At which pressure does the volume per atom of CsBiF4 (R-3m) reach 18.54 Å³, within 0.09 Å³? Calculations with PBEsol in VASP 6.6.1 answer this question. For this search, the permitted settings are 0, 1.5, 3 and 6 GPa and no others.

A first run at 0 GPa results in 19.52 Å³. It is known that pressure lowers the volume per atom. As the current value is too high, the next setting is 3 GPa, and it gives 18.49 Å³.

Since the result falls within the tolerance of the target, the search ends. An interpolation between the runs places exactly 18.54 Å³ at about 2.85 GPa.